Calculations with Quantum ESPRESSO at the PBEsol level were used to find the pressure for which the density of Cs2NaYCl6 (Fm-3m) lies within 0.01 g/cm³ of 3.35 g/cm³. Only a fixed set of settings could be run, namely 0, 0.5, 1 and 1.5 GPa.

My first calculation was made at 0.5 GPa and gave 3.31 g/cm³. It is known that pressure raises the density. Because the current value was too low, this pointed to 1.5 GPa as the next setting, and the run there gave 3.44 g/cm³. A linear estimate from the last two results puts the target near 0.81 GPa. I used the closest available setting, 1 GPa, which gave 3.38 g/cm³. The search ended without a match. The target of 3.35 g/cm³ falls between the results for the neighbouring settings 0.5 GPa and 1 GPa, but both lie outside the tolerance. I report 1 GPa as the closest, at 3.38 g/cm³, and linear interpolation places the target near 0.79 GPa.